# Finding the biaxial strain in the (001) plane that gives HfTi3O8 (Immm) a target density

To find the biaxial strain in the (001) plane that brings the density of HfTi3O8 (Immm) to 5.479 g/cm³ (within 0.020 g/cm³), I ran a series of PET-MAD-S 1.6 calculations in UPET 0.3.1. I can only run the calculations at 0, +1.2, +2.4 and +3.6 %, so the answer has to come from one of those settings.

First I tried 0 %. That gives 5.694 g/cm³. The result so far is too high, and stretching a crystal usually lowers its density. That points to +1.2 %, and the run there gave 5.581 g/cm³. Linearly, the last two runs point to about +2.3 %. I used +2.4 %, the nearest available setting, which comes out at 5.471 g/cm³. This is close enough to 5.479 g/cm³, so no further runs were needed.